We sought the crystal among 10 films with (100) faces whose electron affinity is 3.0 eV, within 0.1 eV. The electron affinity was calculated for one candidate at a time with PBEsol in CP2K 2026.2. The crystal structures had been relaxed beforehand with a different method, r2SCAN. The band gap of each candidate is known from earlier calculations and is listed below.

```json
[
  {"candidate": "Li2MgZrO4(100)", "crystal structure": "I-4m2", "film": "8.4 Å", "band gap (eV)": 3.85},
  {"candidate": "Li2CN2(100)", "crystal structure": "I4/mmm", "film": "5.5 Å", "band gap (eV)": 3.47},
  {"candidate": "KLaTiO4(100)", "crystal structure": "P4/nmm", "film": "3.8 Å", "band gap (eV)": 3.72},
  {"candidate": "Au4IN(100)", "crystal structure": "I-4m2", "film": "7.2 Å", "band gap (eV)": 0.66},
  {"candidate": "Ga3As2P(100)", "crystal structure": "I-4m2", "film": "4.0 Å", "band gap (eV)": 1.53},
  {"candidate": "Sr2ZrTiO6(100)", "crystal structure": "I4/m", "film": "11.2 Å", "band gap (eV)": 2.93},
  {"candidate": "GaInAs2(100)", "crystal structure": "Pmn2_1", "film": "8.3 Å", "band gap (eV)": 1.22},
  {"candidate": "Hf2N2O(100)", "crystal structure": "C2/m", "film": "11.1 Å", "band gap (eV)": 1.82},
  {"candidate": "BaClF(100)", "crystal structure": "P4/nmm", "film": "8.7 Å", "band gap (eV)": 5.16},
  {"candidate": "Sr2TaGaO6(100)", "crystal structure": "I4/m", "film": "11.1 Å", "band gap (eV)": 3.25}
]
```

Earlier results for films with (100) faces show that those with a larger band gap mostly have a smaller electron affinity. This trend guides the choice of candidates.

The first candidate was Li2CN2(100), with an electron affinity of 1.5 eV. The last result fell short of the target. We therefore moved to a smaller band gap and calculated Ga3As2P(100) (1.53 eV), obtaining 3.8 eV. The last two results define a straight line that reaches the target at a band gap of about 2.20 eV. The nearest remaining candidate, Hf2N2O(100) with 1.82 eV, gave 3.0 eV. It is therefore the crystal that was looked for. The search required three runs.